Aim: find among 9 crystals that contain silicon one whose effective electron mass is 1.124 mₑ, within 0.050 mₑ. Candidates are run one by one with PBE in CP2K. The geometries used here come from an earlier relaxation with r2SCAN.

The band gap of each candidate is known from earlier calculations:

```
candidate,structure,band gap (eV)
Y2TiSiO7,Cm,4.31
ZrHfSi2Se8,C222,0.50
SiGeO4,P321,3.91
SiSn3O8,C2/m,1.24
HfSiS4,I4_1/amd,1.54
Hf4Ti2SiGeO16,P-4m2,3.76
SiGeSnS6,Cc,1.78
BaSi6N8,Imm2,3.32
Y2SiGeO7,Cm,4.57
```

The choice is steered by earlier results for crystals that contain silicon, in which band gap and effective electron mass mostly rise together, a larger band gap going with a larger effective electron mass.

We begin with SiSn3O8. Its effective electron mass is calculated as 0.212 mₑ.

That is too low, so a crystal with a larger band gap is next: BaSi6N8, whose band gap is 3.32 eV. It gives 1.118 mₑ.

That matches the target of 1.124 mₑ. Search closed after two runs.